The task is to find, among 15 crystals of space group R3, a crystal whose effective electron mass is 1.104 mₑ within 0.040 mₑ. Each candidate is calculated in turn with PBEsol, using CP2K.

Table: band gap for each candidate, taken from earlier calculations.

| candidate | band gap (eV) |
|---|---|
| MnCdAg2Cl6 | 1.40 |
| AlGaIn2S6 | 0.82 |
| MnIn2CdCl6 | 1.88 |
| Ga7Sb3AsP3 | 0.49 |
| MgZnSn2O6 | 1.48 |
| La5LuO9 | 3.82 |
| MnCdAu2Cl6 | 1.19 |
| AlIn3O6 | 1.50 |
| Li2TaNbSe6 | 0.44 |
| Mg2VBO6 | 2.95 |
| MgZnGeSnO6 | 1.88 |
| MnCdCu2Cl6 | 1.55 |
| Sc2AlGaS6 | 1.42 |
| Mg2HfSnO6 | 3.53 |
| Zn3TeO6 | 1.07 |

Among crystals of space group R3, a larger band gap mostly goes with a larger effective electron mass, as earlier results show. The search uses this to pick candidates.

The first candidate is Zn3TeO6, with an effective electron mass of 0.207 mₑ. Below the target: the next choice is Mg2VBO6, with a larger band gap of 2.95 eV, giving 2.618 mₑ. The result is too high. With a smaller band gap of 1.40 eV, MnCdAg2Cl6 is next and gives 0.286 mₑ. This is too low, so the next candidate has a larger band gap: MnIn2CdCl6, at 1.88 eV. It gives 1.114 mₑ. The match is within the tolerance, so the search over crystals is complete.